**Al3B3SbP2N3 (P31m): biaxial strain in the (0001) plane required for a given band gap**

This search determined the biaxial strain in the (0001) plane at which the band gap of Al3B3SbP2N3 (P31m) equalled 0.59 eV within 0.01 eV, using PBEsol in SIESTA 5.4.2. The geometries used here came from an earlier relaxation with HSE06. The runs were restricted to the following settings: -0.75, 0, +0.75 and +1.5 %.

The search began at +0.75 %, where the calculation gave 0.56 eV. The result was too low, and by itself it could not show the direction to take. A run at -0.75 % followed and gave 0.63 eV. A linear estimate from the last two runs gave about +0.11 %, and the calculation was therefore made at 0 %, the nearest setting, yielding 0.59 eV. This lay within the tolerance, and no further settings were tried.